Which of 10 crystals of space group C2/m that contain nitrogen has a band gap of 1.504 eV, within 0.070 eV? We answer this by calculating the band gap with PBEsol in SIESTA 5.4.2, one candidate after the other. We did not relax the structures with the same method: that step was done with r2SCAN.

The table below lists the mean atomic mass of each candidate, which is already known.

```
candidate   mean atomic mass (u)
ZrHf3Ti2N6                  67.2
Hf4CN3                      96.0
Hf2N2O                      80.2
YIn4N5                      61.8
Hf6CN5                      96.1
Sc4In3N7                    44.5
YGa4N5                      43.8
YAl4N5                      26.7
Sc2AlIn2N5                  41.7
Zr3CN2                      52.3
```

To choose the next candidate, the workflow relies on earlier results for crystals of space group C2/m that contain nitrogen: in these, a higher mean atomic mass mostly comes with a smaller band gap. First up is Sc4In3N7, with a result of 0.852 eV. The target lies above this result, so the search continues with YAl4N5, which has a lower mean atomic mass of 26.7 u. It yields 1.698 eV. The result is above the target. We move to a crystal with a higher mean atomic mass, Sc2AlIn2N5 at 41.7 u, and obtain 1.492 eV. This is the crystal the search was looking for.